The aim of this search is the biaxial strain in the (10-10) plane that brings the density of In4CdAs4S (R3m) to 5.40 g/cm³ within 0.01 g/cm³. All runs use PBEsol in VASP. For this question I am limited to the settings 0, +0.5, +1 and +1.5 %, and I cannot place runs between them.

My first calculation was at 0 %. The result is 5.43 g/cm³. The value so far was too high. Since stretching a crystal usually lowers its density, I moved to +1 %, on the side this points to, and obtained 5.37 g/cm³. Drawing a straight line through the last two results, I estimate the target at roughly +0.50 %. I ran the closest available setting, +0.5 %, and got 5.40 g/cm³. This is within the tolerance, so I stopped the search after three runs.